Y6ScInN8 (C2/m): adjusting strain along [100] under uniaxial stress to reach a given volume per atom

Using VASP 6.6.1 at the PBEsol level, we searched for the strain along [100] under uniaxial stress giving Y6ScInN8 (C2/m) a volume per atom of 13.93 Å³, within 0.02 Å³. The settings open to us are limited to 0, +1.5, +3 and +4.5 %.

The run at 0 % comes out at 13.69 Å³. Stretching a crystal usually gives it more volume, as is well established. With the value too low, the search moves to +1.5 % and obtains 13.82 Å³. Linearly, the target should lie near +2.8 %. The closest setting available is +3 %, and it gives 13.94 Å³. Close enough to 13.93 Å³, so the search is complete.

The full sequence of runs is set out below in the order in which they were made.

```
strain (%)  volume per atom (Å³)
0                          13.69
1.5                        13.82
3                          13.94
```